This section looks for the biaxial strain in its plane that gives ZnCdCl4 (single layer) an electron affinity of 3.63 eV, within 0.02 eV. All runs use HSE06@PBE in GPAW. A prior relaxation with PBE provided the structures for these calculations. Calculations are available only at 0, +1.2, +2.4 and +3.6 %.

The search starts at 0 %. The result is 3.52 eV. A value that is too low came from the first run. That run used a setting at the end of the range. The remaining candidates all lie on one side. +2.4 % comes next. The result is 3.75 eV. The last two runs define a straight line. It meets the target at about +1.1 %. The next run is at +1.2 %, the nearest available setting, and gives 3.63 eV. The tolerance is met. The search took three runs in total.